# Finding the biaxial strain in the (0001) plane at which ZnSe (wurtzite) reaches a target mean nearest-neighbour distance

Which biaxial strain in the (0001) plane gives ZnSe (wurtzite) a mean nearest-neighbour distance of 2.4489 Å, within 0.0007 Å? Runs with PBEsol in GPAW 26.7.0 are carried out until this is settled. Only the settings 0, +1, +2 and +3 % can be used in the calculations.

We begin at +1 % and obtain 2.4459 Å.

The value obtained so far is too low. Since stretching a crystal usually moves its atoms apart, the next run uses +2 %, which gives 2.4489 Å.

The result falls within the tolerance, and the search stops after two runs.